**Finding the biaxial strain in the (0001) plane that gives SnS2 (P6_3mc) a desired band gap**

Calculations with G0W0@PBE in ABINIT 10.8.3 are used to determine the biaxial strain in the (0001) plane at which SnS2 (P6_3mc) reaches a band gap of 2.006 eV, allowing a deviation of 0.010 eV. Before these calculations were carried out, the crystal structures had been relaxed with a different method, PBE+D3(BJ). Calculations are available only at -1.6, 0, +0.8 and +1.6 %, so the answer can be given only in terms of these settings.

At 0 %, the initial run produces 1.923 eV.

With the value too low and only one point available, it is unclear which way the setting should move, so a further run is made at +1.6 %, where the result is 1.732 eV.

The last step went the wrong way, so the next run is made on the other side, at −1.6 %, giving 2.007 eV.

No further calculation is required, as this result already lies within the tolerance.

Interpolation between the calculated points places the setting for exactly 2.006 eV at about −1.581 %.